Which of the crystals that contain nitrogen has the wanted minimum direct gap

Here is how I searched 12 crystals that contain nitrogen for a minimum direct gap of 1.281 eV, within 0.200 eV. The runs used r2SCANh in VASP 6.6.1, one candidate at a time. The structures were relaxed with PBEsol before these calculations. For guidance I used the mean atomic mass, which is known for all of them:

| candidate | structure | mean atomic mass (u) |
|---|---|---|
| Si2N2O | Cmc2_1 | 20 |
| GaN | wurtzite | 42 |
| Al2Ga3InN6 | P31m | 38 |
| GaInN2 | P-4m2 | 53 |
| ScAl2GaN4 | P-42m | 28 |
| Si3N4 | P6_3/m | 20 |
| K6NCl3 | Fm-3m | 35 |
| Ti2N2O | Cmc2_1 | 28 |
| Al2InN3 | P3m1 | 35 |
| Si3N4 | I-43d | 20 |
| AlN | wurtzite | 20 |
| AlN | WC type | 20 |

For crystals that contain nitrogen, earlier results show a clear trend. A higher mean atomic mass usually means a smaller minimum direct gap. So I picked candidates with that in mind. I started with AlN (wurtzite), which gave 5.528 eV. The result was above the target. So I went to a higher mean atomic mass and chose GaN (42 u). That gave 3.083 eV. That is too high, so I picked a crystal with a higher mean atomic mass: GaInN2, at 53 u. It gave 1.322 eV. That matches 1.281 eV within the tolerance. This is the one. It took three runs.